At which pressure does the band gap of WMo3Se2S6 (Imm2) reach 0.723 eV, within 0.004 eV? We answer this with rev-vdW-DF2 calculations in VASP 6.6.1. For this question, the workflow performs runs at 0, 0.5, 1 and 2 GPa and at no intermediate setting.

The search begins at 0.5 GPa, with a result of 0.807 eV. Too high, and with only one run the right direction is unclear, so we probe 0 GPa, which returns 0.813 eV. The direction of the last step is wrong. A run on the other side, at 1 GPa, yields 0.785 eV. The last step moved in the right direction but not far enough, so the next run goes further, to 2 GPa. It gives 0.725 eV. The result matches the target of 0.723 eV within the tolerance, and the search stops after four runs.